## The band gap of films with (110) faces compared with a target value

We look for a crystal with a band gap of 1.35 eV, allowing 0.10 eV, among 14 films with (110) faces. One candidate at a time is calculated with r2SCAN+D3(BJ) in the unnamed plane-wave code.

Values of the mean nearest-neighbour distance for all candidates, known from earlier calculations, are given here.

| candidate | crystal structure | film | mean nearest-neighbour distance (Å) |
|---|---|---|---|
| LiZnP(110) | half-Heusler | 6.1 Å | 2.406 |
| AgSe(110) | zinc blende | 14.8 Å | 2.521 |
| GaAlP2(110) | I-42d | 3.9 Å | 2.278 |
| TiAlCu2(110) | Heusler | 6.3 Å | 2.554 |
| Hf2InPt2Sb(110) | I-42d | 8.9 Å | 2.678 |
| LiAl(110) | Fd-3m | 11.2 Å | 2.692 |
| ScGa2N3(110) | – | 10 Å, Sc at the surface | 1.950 |
| InCuSe2(110) | I-42d | 10.2 Å | 2.421 |
| AlGa2N3(110) | – | 10 Å, Al at the surface | 1.872 |
| Mg2V2O7(110) | C2/m | 10.1 Å | 1.763 |
| TiSi2(110) | Fddd | 6.2 Å | 2.378 |
| CdF2(110) | fluorite | 15.2 Å | 2.294 |
| BeSnP2(110) | I-42d | 3.8 Å | 2.191 |
| LaSO(110) | Cmce | 8.0 Å | 2.197 |

To choose among the candidates, we use what earlier results for films with (110) faces show: a larger mean nearest-neighbour distance mostly comes with a smaller band gap.

The search starts with ScGa2N3(110), which gives 1.46 eV.

That is too high, so the next candidate has a larger mean nearest-neighbour distance: BeSnP2(110), with 2.191 Å. It gives 1.29 eV.

That is within the tolerance of the target, and this crystal is the one we wanted.